# The shortest interatomic distance of In2Ge2O7 (C2/m) as a function of pressure, with a search for a target value

For In2Ge2O7 (C2/m), I want the pressure that puts the shortest interatomic distance at 1.728 Å, within 0.001 Å. The runs use PBEsol in the unnamed plane-wave code. Runs were possible only at -2, 0, 0.7, 1.5, 3, 5, 7.5 and 10 GPa, so the answer is limited to these settings.

At 0 GPa, the first result is 1.735 Å. The value so far is too high. Since pressure usually brings the atoms closer together, I moved to 5 GPa, which gave 1.728 Å. This falls within the tolerance, so I ended the search.